## Finding the right strain along a shortest lattice vector under uniaxial stress for a target band gap of As4P3Br3 (single layer)

We want to find the strain along a shortest lattice vector under uniaxial stress at which As4P3Br3 (single layer) has a band gap of 0.791 eV, to within 0.020 eV. The calculations use PBE in Quantum ESPRESSO. Only the settings -2.4, -1.2, 0, +1.2 and +2.4 % can actually be computed here.

Our first calculation is at +2.4 %, and it gives 0.713 eV. We started at the edge of the range and landed too low. From here the search can only go one way, so we try 0 %. This gives 0.876 eV. The last two runs, joined by a straight line, point to roughly +1.3 %. We take +1.2 %, the nearest option, which gives 0.798 eV. That meets the target, so we stop after three runs.